The task is to identify, among 12 crystals that contain phosphorus, one with a maximum zone-centre phonon frequency without LO shift of 290 cm⁻¹ within 10 cm⁻¹. Calculations with PW91 in SIESTA are carried out for one candidate at a time. The table below records the bulk modulus of the candidates, taken from earlier calculations.

| candidate | structure | bulk modulus (GPa) |
|---|---|---|
| Al3P2N | I-4m2 | 100.0 |
| InP | zinc blende | 59.2 |
| AlIn2SbP2 | I-4m2 | 56.5 |
| AlIn2Sb2P | P3m1 | 46.3 |
| Sc2PCl3 | P4/mmm | 61.4 |
| KHfPBr2 | P-6m2 | 40.1 |
| Cd4PTe2Br | Pmm2 | 29.7 |
| In2SbP | R3m | 45.2 |
| GaBP2 | R3m | 99.5 |
| Al4As3P | Cm | 71.5 |
| BaPI | Cc | 27.6 |
| Mg3P2 | P-3m1 | 60.1 |

The choice among the candidates draws on earlier results for crystals that contain phosphorus, in which those with a higher bulk modulus mostly also have a higher maximum zone-centre phonon frequency without LO shift. The first candidate is Al4As3P, whose maximum zone-centre phonon frequency without LO shift comes out as 407 cm⁻¹. The result lies above the target. Accordingly, InP was selected, whose bulk modulus of 59.2 GPa is lower. Its calculation yielded 291 cm⁻¹. This identifies the crystal sought, and no further candidates need to be examined.